The question was at which biaxial strain in the (0001) plane the in-plane stress of W2MoN3 (R3) reaches 2.938 GPa, to within 0.600 GPa. I've tried to answer it with PBEsol calculations in VASP 6.6.1. The calculations can only be run at -1.6, -0.8, +0.8 and +1.6 %.

The first run, at +1.6 %, gave 5.627 GPa. Because more stretching needs more tensile stress, a value that is too high tells you which side of the range to search. I therefore went to +0.8 % and got 2.977 GPa. That falls within the tolerance, so no further runs were needed.